This search looked among 11 crystals that contain sulfur for one with a minimum direct gap of 1.21 eV, within 0.07 eV. Candidates were calculated one after another using PBE+D3(BJ) in the unnamed code.

Earlier calculations had already given the mean nearest-neighbour distance for every candidate, as shown in the following table.

```
candidate  structure  mean nearest-neighbour distance (Å)
Zr3Se4S2       P-3m1                                2.627
Sb2S3           Pnma                                2.544
P4S3O3            C2                                1.810
In4TeSe2S       P3m1                                2.680
WMo3S8          Pmm2                                2.401
Ga4GeS8         C2/m                                2.309
W2Se3S            Cm                                2.469
AsPS3         P2_1/c                                2.169
MoS2             R3m                                2.400
Sb2S3           R-3m                                2.706
SnS2           Fd-3m                                2.581
```

For crystals that contain sulfur, earlier results indicated that the minimum direct gap is mostly smaller where the mean nearest-neighbour distance is larger. This was used to pick candidates.

1. The first candidate was WMo3S8, with a minimum direct gap of 1.42 eV.
2. Since the value was too high, W2Se3S was calculated next, as its mean nearest-neighbour distance of 2.469 Å was larger. The result was 1.36 eV.
3. From the last two results, a straight line pointed to a mean nearest-neighbour distance of about 2.639 Å. The remaining crystal closest to this was Zr3Se4S2, with 2.627 Å. Its result was 0.89 eV.
4. A straight line through the last two results put the target at a mean nearest-neighbour distance of about 2.519 Å. Of the crystals left, Sb2S3 (Pnma) came nearest (2.544 Å), and it gave 1.22 eV.

The value was within the tolerance, so this crystal was taken as the result of the search.